The question here is which of 10 crystals of space group P-6m2 has an effective hole mass of 0.363 mₑ, within 0.050 mₑ. The effective hole mass is calculated with PBE in VASP 6.6.1, for one candidate at a time.

As a starting point, the following table lists the minimum direct gap for each candidate, as known from earlier calculations.

| candidate | minimum direct gap (eV) |
|---|---|
| Lu2BeP2S | 1.42 |
| Sc2GaInO6 | 2.43 |
| CsRbMg2Br6 | 3.92 |
| HfGaN2F | 1.52 |
| CsRbMg2Cl6 | 4.99 |
| Mg3Se2S | 1.82 |
| CsRbMg2I6 | 3.18 |
| La2CdP2Te | 1.53 |
| Li3BrCl2 | 4.64 |
| ScAlN2 | 1.66 |

For crystals of space group P-6m2, earlier results suggest a simple guide: a larger minimum direct gap usually comes with a larger effective hole mass. The choice of candidates follows this rule. The search starts with CsRbMg2I6, and the result is 1.051 mₑ. As the last result is too high, we move to La2CdP2Te, whose minimum direct gap is smaller at 1.53 eV, and obtain 0.498 mₑ. Being too high, this points towards a smaller minimum direct gap. The candidate Lu2BeP2S, with a minimum direct gap of 1.42 eV, gives 0.398 mₑ. The value lies within the tolerance, so this is the crystal the search was meant to find.